The target is a product of resistivity and mean free path of 10.088 ×10⁻¹⁶ Ω m² for Tl (hcp), within 0.080 ×10⁻¹⁶ Ω m². The setting to vary is the pressure. Each run uses PBE in VASP. The available settings are 0, 1.5, 3 and 4.5 GPa. No others can be used.

A run at 1.5 GPa comes first. It returns 11.245 ×10⁻¹⁶ Ω m². The value is too high. With one run, the direction is unclear. We add a run at 4.5 GPa, with result 10.138 ×10⁻¹⁶ Ω m². This is close enough. The search is complete after two runs.